At which biaxial strain in the (001) plane does the minimum direct gap of GaIn2As3 (Imm2) come to 0.456 eV, within 0.010 eV? This was determined from mBJ calculations performed in VASP. Structural relaxation had been performed separately, using PBE, before the properties were calculated. Runs are available at -1, 0, +1 and +2 % and at no other settings.

The first run was performed at 0 % and gave 0.516 eV. The value is too high, and one point alone does not indicate the direction of the trend. A second run at +2 % gave 0.330 eV. From a linear estimate through the last two runs, the target should be reached at roughly +0.6 %. At +1 %, the closest accessible setting, the value was 0.451 eV. With this value inside the tolerance, the search was concluded.